**Setting the thickness of a hydrogen-capped film with (001) faces to hit a target electron affinity for Ge (diamond)**

I looked for the thickness of a hydrogen-capped film with (001) faces at which Ge (diamond) has an electron affinity of 4.020 eV, within 0.030 eV. The runs used PBE in GPAW 26.7.0. Keep in mind that the settings are limited to 5.8, 10.1, 14.4 and 18.7 Å.

The first run, at 5.8 Å, gave 3.461 eV. My first run was at an end of the range. The value came out too low. That leaves settings on one side only, so I moved to 10.1 Å. It gives 3.846 eV. The step helped but fell short. So I went further, to 18.7 Å. That gave 4.145 eV. 10.1 Å and 18.7 Å give results on either side of the target. So I went to 14.4 Å in between, which gave 4.031 eV. This lies within the tolerance of the target. The search took four runs.